We want to find the pressure at which the lattice parameter a of BaMgSe2 (R-3m) comes to 4.14 Å, to within 0.01 Å, using PBE calculations in Quantum ESPRESSO. The setup allows runs at 0, 2, 4 and 6 GPa only, and nothing in between.

The first run, at 0 GPa, gives 4.31 Å. Our current value was too high. Physics helps here: pressure usually shortens the lattice parameters. That fixes the side of the next setting, 4 GPa, and the run there gave 4.19 Å. Taking a straight line through the last two runs, we expect the target near 5.7 GPa. The run at 6 GPa, the nearest setting available, gives 4.14 Å. The value is within the tolerance, and we stopped the search at this point, after three runs in total.